# The share of Hf replaced by Ti at which ZrHf3O8 (I-42m) reaches a given band gap

At what share of Hf replaced by Ti does the band gap of ZrHf3O8 (I-42m) come to 3.075 eV, within 0.100 eV? This is answered by calculations with PBEsol+U, carried out in the unnamed code. Within this data set, results can only be looked up at 0, 33.3, 66.7 and 100 %.

At 66.7 %, the first calculation gives 3.462 eV.

The result lies above the target. To learn which way to go, a second run is made at 0 %, giving 4.394 eV.

Following a straight line through the two most recent runs, the target would be met at roughly 94 %. At 100 %, the nearest setting, the result is 2.785 eV.

No setting meets the tolerance. The target of 3.075 eV lies between the results for 66.7 % and 100 %, which are neighbouring settings, but neither result is close enough. The closest is 100 %, with 2.785 eV. A straight line between the two results reaches 3.075 eV at about 86 %.